The aim is to identify, among 12 crystals that contain aluminium, a crystal whose transverse speed of sound is 3.0 km/s within 0.1 km/s. Candidates are calculated sequentially with LDA, using the unnamed plane-wave code. For each candidate, the volume per atom from earlier calculations is given in the following table.

```
candidate                  volume per atom (Å³)
Sc2AlCo (P4/mmm)                          16.17
AlAs (wurtzite)                           22.29
ScAlO3 (P6_3/mmc)                         10.02
AlInO3 (cubic perovskite)                  9.63
Al2CoCu (Cmmm)                            13.65
ScAlO3 (R-3)                               9.72
Al3Cd (P-6m2)                             17.10
YScAl2O6 (R3)                             10.23
Sc2AlInO6 (R3)                            10.65
AlRu2Mo (Heusler)                         13.61
MnAlNiRh (Pmmm)                           12.22
NbAlSiGeO8 (I-4m2)                         9.90
```

Earlier results show that for crystals that contain aluminium the transverse speed of sound is mostly lower when the volume per atom is larger. The choice of candidates follows this trend. The first candidate is NbAlSiGeO8, with a calculated transverse speed of sound of 3.9 km/s. The result is too high. The next candidate therefore has a larger volume per atom: Al2CoCu, at 13.65 Å³, which gives 3.8 km/s. As the result lies above the target, Al3Cd is chosen next for its larger volume per atom of 17.10 Å³. It yields 2.3 km/s. From the last two results, a linear estimate locates the target at a volume per atom of about 15.49 Å³. Sc2AlCo, at 16.17 Å³, is the closest candidate left and gives 3.1 km/s. The result agrees with the target of 3.0 km/s within the tolerance, and this crystal is therefore the one that was sought.